Selection of a crystal by bulk modulus from crystals that contain copper

This search looked for a bulk modulus of 116.7 GPa, within 1.0 GPa, among 10 crystals that contain copper. The bulk modulus was computed candidate by candidate with EAM in LAMMPS.

Values of volume per atom for all candidates were available from earlier calculations and are tabulated below.

```
candidate           volume per atom (Å³)
Cu2AgPt (C2/m)                      13.7
Al3CuAg (R3m)                       15.8
Co2Cu4Pt (R3m)                      12.0
CoCuAg2 (Ama2)                      14.6
NiCu7Ag2Pt2 (Pmm2)                  12.9
Fe2CoCu (Pmmm)                      11.7
Co3NiCu4 (P4/mmm)                   11.4
AlNiCuPt (F-43m)                    12.7
Cu4Ag5 (I4/mmm)                     15.2
CoCu2Pt (P4mm)                      12.1
```

Among crystals that contain copper, a larger volume per atom had mostly gone with a lower bulk modulus in earlier results. The search used this as a guide, within crystals that contain copper only. For CoCu2Pt, the first candidate, the result was 149.6 GPa. Since the value exceeded the target, Cu4Ag5 was chosen for its larger volume per atom of 15.2 Å³. Its result was 118.1 GPa. A straight line through the two latest results set the target near a volume per atom of 15.3 Å³, so Al3CuAg, at 15.8 Å³, was calculated next. It gave 101.3 GPa. Search outcome: no match after three runs. Expected volume per atom of the wanted crystal, from the data and the search rule: 15.2 Å³ to 15.8 Å³. Untried candidates in that range: none. Closest result: Cu4Ag5, 118.1 GPa.